I wanted to know at which biaxial strain in the (0001) plane the volume per atom of AlAg (WC type) reaches 16.91 Å³, within 0.03 Å³. I answered this with calculations using PBE in CP2K 2026.2. My runs can be set up at 0, +0.8, +1.6 and +2.4 % and nowhere else.

I started at +1.6 %, which gives 17.26 Å³.

The current value is too high. From physics, stretching a crystal usually gives it more volume. The next setting is therefore 0 %, and there the value is 16.92 Å³.

The result meets the target of 16.91 Å³ within the tolerance, so the search ends after two runs.